Goal: a band gap of 1.079 eV for Cd2TeS (P3m1), within 0.009 eV, by adjusting the share of S replaced by Se. All runs use HSE06 in VASP. Before these calculations, I relaxed the crystal structures with PBEsol. The available settings are 0, 25, 50, 75 and 100 %. I cannot run the calculation at any other value.

I start at 25 %, which gives 0.957 eV. Too low so far. I need a second point to see the direction, and the run at 50 % gives 1.003 eV. Drawing a straight line through the last two points, I expect the target at about 91 %. The run at 100 %, the nearest setting, gives 1.099 eV. I choose 75 %, between 50 % and 100 %, because the target lies between their results. This gives 1.056 eV. Neither 75 % nor 100 % is close enough, although the target of 1.079 eV lies between their results and no setting sits between them. The better of the two is 100 % at 1.099 eV. Drawing a straight line between the two results, I estimate about 88 %.